Which of 13 crystals of four elements has a density of 8.48 g/cm³, within 0.10 g/cm³? We calculate the density one candidate at a time with PBE+D3(BJ) in GPAW.

The mean atomic mass of each candidate is already known and listed below.

| candidate | structure | mean atomic mass (u) |
|---|---|---|
| HfTaVS6 | P3m1 | 67.0 |
| Ta2TeSe2S | P3m1 | 113.3 |
| W2MoSe2S4 | Cm | 83.3 |
| ScNbP2I2 | Pm | 75.6 |
| WMoSeS3 | Pm | 75.8 |
| ZrSnAs2I2 | P2/m | 102.3 |
| W3SnSe4S4 | Pmm2 | 92.9 |
| Ga2In2TeSe3 | Pm | 91.7 |
| VRe3Se3S5 | P3m1 | 83.9 |
| Ga3InSe2S2 | P3m1 | 68.3 |
| InBi2SbS6 | Cm | 84.7 |
| AlCuAsI | R3m | 73.1 |
| TaW2MoS8 | Pmm2 | 75.1 |

The choice of the next candidate follows a trend seen in earlier results for crystals of four elements: a higher mean atomic mass mostly accompanies a higher density.

Starting with ScNbP2I2, we obtain a density of 4.68 g/cm³. To raise the result, the search moves to a higher mean atomic mass with ZrSnAs2I2 (102.3 u), which gives 5.74 g/cm³. Since the value lies below the target, we choose Ta2TeSe2S, a crystal with a higher mean atomic mass (113.3 u). It returns 8.80 g/cm³. The search ends without a match. The results so far and the guiding rule place the wanted crystal at a mean atomic mass between 102.3 u and 113.3 u, yet no untried candidate lies in that interval. The closest result, 8.80 g/cm³, belongs to Ta2TeSe2S.